Among 16 crystals that contain phosphorus, we look for one with a mean nearest-neighbour distance of 2.4112 Å, to within 0.0400 Å. Each candidate is calculated in turn, with rev-vdW-DF2 in VASP. The mean atomic mass is already known for every candidate, as listed below.

```
candidate     structure  mean atomic mass (u)
B4PN3              Imm2                  14.5
AlBP2             P-6m2                  24.9
FePC               R-3m                  32.9
P8Se11O              P1                  56.6
GaBP2              Aem2                  35.6
SnPTe3             C2/m                 106.5
Pb3As4P2I4         P3m1                 114.7
InB2P3             Fmm2                  38.2
NaPO3               R3m                  20.4
PHF2         P2_12_12_1                  17.5
NiSiP2Se6            C2                  62.3
As3P               R-3m                  63.9
GaInP2            P-4m2                  61.6
InP         zinc blende                  72.9
BiP5                 Cm                  60.6
Ga2PI              P3m1                  74.3
```

Earlier results give a guide for crystals that contain phosphorus: when the mean atomic mass is higher, the mean nearest-neighbour distance is mostly larger as well.

We begin with InB2P3, which gives 1.9620 Å. Below the target, so we choose Ga2PI, whose mean atomic mass of 74.3 u is higher, and obtain 2.6460 Å. A linear estimate from the last two results points to a mean atomic mass of roughly 61.9 u. The closest remaining candidate is GaInP2, at 61.6 u, which gives 2.4358 Å. So this is the crystal we wanted, and the search ends here.